## NaCoCl3 (Cmcm): setting the mean nearest-neighbour distance by changing the biaxial strain in the (001) plane

This search looks for the biaxial strain in the (001) plane at which the mean nearest-neighbour distance of NaCoCl3 (Cmcm) comes to 2.4873 Å, within 0.0007 Å. Each run uses PBEsol in VASP. Only the values -0.8, 0, +0.8 and +1.6 % can be sampled in the calculations.

The search begins at +0.8 %, which gives 2.4822 Å.
The last value was too low. It is known that stretching a crystal usually moves its atoms apart. This points to +1.6 % as the next setting. The run gave 2.4870 Å.
This result lies close enough to the target of 2.4873 Å. The search stops after two runs.